We ask which of 8 crystals of space group C2/m has a band gap of 2.660 eV, within 0.200 eV, and calculate the band gap one candidate at a time with PBEsol in the unnamed plane-wave code. From earlier calculations, the formation energy of each candidate is known:

| candidate | formation energy (eV/atom) |
|---|---|
| Ni3Sn2Sb2 | -0.25 |
| Hf6C5 | -0.97 |
| LuScMn4O8 | -2.21 |
| NbV3O8 | -2.50 |
| SnPb3Te4 | -0.35 |
| TaGaO4 | -2.50 |
| Li2Nb4O11 | -2.58 |
| Ba2Nb2O7 | -2.89 |

Among crystals of space group C2/m, a higher formation energy mostly goes with a smaller band gap, according to earlier results. The search uses this to pick the next candidate.

For SnPb3Te4, the first candidate, we obtain a band gap of 0.391 eV. The value falls short, so we move to LuScMn4O8, with a lower formation energy of -2.21 eV/atom. It returns 0.000 eV. With LuScMn4O8, the value moves away from the target despite the rule of thumb. The formation energy is thus not the only factor, and we go on. Since the value lies below the target, we choose a lower formation energy and calculate Ba2Nb2O7 (-2.89 eV/atom), which gives 4.348 eV. A linear estimate from the last two results suggests a formation energy of about -2.63 eV/atom. Among those left, Li2Nb4O11 is closest with -2.58 eV/atom. Its result is 2.704 eV. With this result the search finds its crystal and stops after four runs.